Which strain along [1-100] under uniaxial stress brings the uniaxial stress of WMoO4 (P-6m2) to 1.9 GPa, within 0.4 GPa? Calculations with PBE+D3(BJ) in GPAW can answer this. Please keep in mind that only -1, -0.5, +0.5 and +1 % can be computed. Intermediate settings are not accessible.

At -0.5 %, the calculation gives -2.2 GPa. Because more stretching needs more tensile stress, and the current value is too low, the appropriate next step is +0.5 %. The run there gives 2.2 GPa. This lies within the tolerance, so the search ends here. An interpolation between the runs places 1.9 GPa itself near +0.432 %.